Screening crystals that contain phosphorus for a target maximum zone-centre phonon frequency without LO shift

The goal was to identify which of 9 crystals that contain phosphorus has a maximum zone-centre phonon frequency without LO shift of 442.4 cm⁻¹ to within 10.0 cm⁻¹. For this purpose, the maximum zone-centre phonon frequency without LO shift was calculated with LDA in VASP, one candidate after another.

The following table gives, for each candidate, the bulk modulus known from earlier calculations.

```json
[
  {"candidate": "AlB3As2P2", "structure": "R3m", "bulk modulus (GPa)": 129},
  {"candidate": "Al2Ga2PN3", "structure": "Pmm2", "bulk modulus (GPa)": 163},
  {"candidate": "Ga4Sb2AsP", "structure": "I-4", "bulk modulus (GPa)": 68},
  {"candidate": "Ga3AsP2", "structure": "P3m1", "bulk modulus (GPa)": 85},
  {"candidate": "In3AsP2", "structure": "P3m1", "bulk modulus (GPa)": 67},
  {"candidate": "Al3As2P", "structure": "I-4m2", "bulk modulus (GPa)": 80},
  {"candidate": "BiPS4", "structure": "I-4", "bulk modulus (GPa)": 38},
  {"candidate": "AlGa4P5", "structure": "R3m", "bulk modulus (GPa)": 90},
  {"candidate": "Ga5SbAs2P2", "structure": "I-4m2", "bulk modulus (GPa)": 75}
]
```

Earlier results for crystals that contain phosphorus link a higher bulk modulus to a higher maximum zone-centre phonon frequency without LO shift in most cases, and this tendency served as a guide in choosing among them. For the first candidate, Ga4Sb2AsP, we obtain a maximum zone-centre phonon frequency without LO shift of 348.2 cm⁻¹. As the value lies below the target, the search continued with Ga3AsP2, which has a higher bulk modulus of 85 GPa and gives 373.2 cm⁻¹. A straight line through the last two results puts the target at a bulk modulus of about 132 GPa. Of those left, AlB3As2P2 comes nearest (129 GPa), and it gives 756.8 cm⁻¹. Going by a linear estimate through the last two results, the target lies at a bulk modulus near 93 GPa. Among the remaining crystals, AlGa4P5 is closest with 90 GPa, and it gives 456.3 cm⁻¹. With the aim of reaching 442.4 cm⁻¹, the search was guided by a rule that, together with the values computed so far, narrows the bulk modulus of the wanted crystal to between 85 GPa and 90 GPa. Since no candidate left untried has a bulk modulus in this window, the search stops at this point. In four runs, the nearest value was 456.3 cm⁻¹, found for AlGa4P5.